Problem: at which biaxial strain in the (001) plane does the Fermi velocity of WClO2 (P4/mmm) reach 6.45 ×10⁵ m/s, within 0.01 ×10⁵ m/s? Calculations with r2SCAN in VASP 6.6.1 answer this. All structures come from an earlier relaxation with LDA, a different method. Only the following settings are available: -0.8, 0, +0.8 and +1.6 %.

Starting at +1.6 %, the result is 6.61 ×10⁵ m/s. Result of the first run: too high, at an extreme setting. That leaves the settings on one side only. Next: 0 %, which gives 6.49 ×10⁵ m/s. A straight line through the last two runs reaches the target at about -0.53 %. The nearest available setting is -0.8 %, which gives 6.45 ×10⁵ m/s. This is within the tolerance, so the search ends here.

Listed below, in order of execution, are the runs described so far.

| strain (%) | mean Fermi velocity (×10⁵ m/s) |
|---|---|
| 1.6 | 6.61 |
| 0 | 6.49 |
| -0.8 | 6.45 |